Among 8 crystals that contain oxygen, we seek a band gap of 2.3 eV, within 0.1 eV. Each trial is one PW91 calculation in SIESTA 5.4.2.

Below, formation energy for each candidate, taken from earlier calculations.

```
candidate      structure  formation energy (eV/atom)
LaScO3            I4/mcm                     -3.7121
V3AlO6                R3                     -2.1410
BC2O              P222_1                     -0.0315
Ba2ZrTiO6           P4mm                     -3.3647
NaNbO2              R-3m                     -2.1604
Sc2AlBiO6            R32                     -2.6902
Ba4ZrHfPb2O12     I4/mmm                     -2.6825
Lu2O3              P-3m1                     -3.5841
```

For crystals that contain oxygen, earlier results show that those with a higher formation energy mostly have a smaller band gap, so the choice follows formation energy.

The search begins with NaNbO2, giving 0.0 eV.

Since the value is too low, LaScO3 follows, its formation energy being lower at -3.7121 eV/atom. It yields 3.3 eV.

A straight line through the last two results puts the target at a formation energy of about -3.2419 eV/atom. Of the crystals left, Ba2ZrTiO6 comes nearest (-3.3647 eV/atom), and it gives 2.3 eV.

Its value matches 2.3 eV within the tolerance, so this is the crystal looked for.